### Crystals of two elements: screening by band gap

Candidates are 15 crystals of two elements. Want band gap at 4.74 eV, within 0.20 eV. r2SCAN+rVV10 in VASP, one at a time. Before these runs, all structures were relaxed with PBEsol. Table of candidates with their known mean atomic mass:

| candidate | structure | mean atomic mass (u) |
|---|---|---|
| PdBi2 | Pnnm | 174.8 |
| ZnCu | CsCl type | 64.5 |
| LiF | CsCl type | 13.0 |
| MnO2 | rutile | 29.0 |
| V2N | P-31m | 38.6 |
| Si5Sn3 | P3m1 | 62.1 |
| FeSi | P2_13 | 42.0 |
| EuAl4 | I4/mmm | 52.0 |
| Si3N4 | I-43d | 20.0 |
| SnC | wurtzite | 65.4 |
| La3Pb7 | Cmmm | 186.7 |
| Al2Fe | I4/mmm | 36.6 |
| Ta2N | CdI2 type | 125.3 |
| TiBr2 | fluorite | 69.2 |
| RbO | P-62m | 50.7 |

Earlier results on crystals of two elements: as the mean atomic mass rises, the band gap mostly falls. A higher mean atomic mass usually means a smaller band gap. This guides which candidate to try. Began with SnC, which gives 1.24 eV. This is below the target, so a crystal with a lower mean atomic mass is next: LiF, with 13.0 u. It gives 8.82 eV. Linear estimate for mean atomic mass: 41.2 u. FeSi is closest among those left, with 42.0 u. Value 0.32 eV. From the last two results, a straight line points to a mean atomic mass of about 26.9 u. Ran MnO2 (29.0 u): 0.29 eV. MnO2 breaks the trend. Cannot rely on mean atomic mass alone. Search goes on. Under target, so lower mean atomic mass next. Candidate Si3N4, mean atomic mass 20.0 u. Result: 4.67 eV. That matches the target of 4.74 eV. This is the crystal we looked for.